# Which of the crystals of space group R-3 that contain selenium has the wanted formation energy

PET-OMat-S calculations in UPET 0.3.1 are run one candidate at a time to find which of 10 crystals of space group R-3 that contain selenium has a formation energy of -0.31 eV/atom, within 0.03 eV/atom. For the candidates, earlier calculations provide the mean nearest-neighbour distance listed here.

```
candidate  mean nearest-neighbour distance (Å)
Li3SbSe3                                2.6120
TlMo6Se8                                2.5788
MgSnSe3                                 2.6944
Cr2Se3                                  2.5297
Mn3RuSe8                                2.4113
MgHfSe3                                 2.6632
MgTiSe3                                 2.5533
FeCo3Se8                                2.4043
NdMo6Se8                                2.5747
MgSiSe3                                 2.5177
```

The choice is guided by earlier results for crystals of space group R-3 that contain selenium: those with a larger mean nearest-neighbour distance mostly have a lower formation energy.

For the first candidate, TlMo6Se8, the result is -0.51 eV/atom. Cr2Se3 follows, as its mean nearest-neighbour distance of 2.5297 Å is smaller and the last result was too low. The result is -0.52 eV/atom. Cr2Se3 moved the result away from the target. Mean nearest-neighbour distance is evidently not the only factor, and the search continues. Since the result is too low, Mn3RuSe8 is chosen for its smaller mean nearest-neighbour distance (2.4113 Å). It gives -0.37 eV/atom. Since the result is too low, FeCo3Se8 is chosen for its smaller mean nearest-neighbour distance (2.4043 Å). It gives -0.30 eV/atom. That value lies within the tolerance, and the search among crystals ends here after four runs.